The task: find the pressure at which GaAlAs2 (R3m) has a lattice parameter a of 4.024 Å, within 0.002 Å. We calculate with MACE-MPA-0 in MACE 0.3.16. Runs are available at 0, 0.5, 1, 1.5 and 2 GPa and at no other setting, so the answer must be one of these.

The first run, at 0 GPa, gives 4.058 Å. The value so far is too high. Since pressure usually shortens the lattice parameters, we move to 0.5 GPa, which gives 4.049 Å. We fit a straight line to the last two runs and read off about 1.89 GPa. The run at 2 GPa, nearest to that, gives 4.025 Å. This is within the tolerance, so the search stops here.